### Finding the biaxial strain in the (001) plane that gives SiGeC (Imm2) the wanted volume per atom

The aim is to locate the biaxial strain in the (001) plane for which SiGeC (Imm2) has a volume per atom of 14.317 Å³, accurate to 0.030 Å³, and UPET calculations at the PET-OMat-S level serve this purpose. Because runs can be performed only at -2, -1, 0, +1 and +2 %, the discussion that follows is confined to these settings.

The opening run is made at 0 % and returns 14.492 Å³. The result so far was too high, and since stretching a crystal usually gives it more volume, the next run used −2 %, which gave 14.169 Å³.

The last two results, joined by a straight line, point to a setting of about −1.1 %. The nearest one, −1 %, gives 14.329 Å³. Since this meets the target of 14.317 Å³ within the tolerance, the search ended here, having required three runs in all.